To locate the share of Nb replaced by Ta at which NbGe2 (P6_222) attains a density of 11.387 g/cm³ within 0.200 g/cm³, we performed PBEsol calculations in GPAW at several settings. Only the settings 0, 33.3, 66.7 and 100 % are admissible in the runs, which means that the search proceeds over these values alone.

The search opens with a run at 33.3 %, which gives 9.347 g/cm³. Since the value is too low and a single point cannot indicate which way to proceed, a second run at 0 % follows. It gives 8.321 g/cm³.

The linear estimate from the last two runs places the target at roughly 100 %, so the next run is made at 100 %, the nearest setting available. It gives 11.393 g/cm³. The result therefore agrees with the target of 11.387 g/cm³ within the tolerance, and no further runs are needed.